**Finding the pressure at which Mg2ZnO3 (Pmmm) reaches the wanted band gap**

My goal was a band gap of 2.51 eV for Mg2ZnO3 (Pmmm), within 0.01 eV, by adjusting the pressure. I did the calculations in FLEUR MaX-R8.1 at the PBEsol level. I can't choose the setting freely. The runs can be done at 0, 1.5, 3, 4.5 and 6 GPa and at no other values.

Starting at 0 GPa, I got a value of 2.37 eV. The value from my first run was too low, and that run had used the last setting available in that direction. That left one side only, so I tried 1.5 GPa and got 2.41 eV. I was heading the right way but hadn't reached the target, so I tried 3 GPa next. The result was 2.46 eV. Following a straight line through the last two results, I expected the target near 4.5 GPa. So I tried 4.5 GPa, the nearest setting, and got 2.51 eV. That falls within the tolerance, so I did not need further runs. It took four runs in all.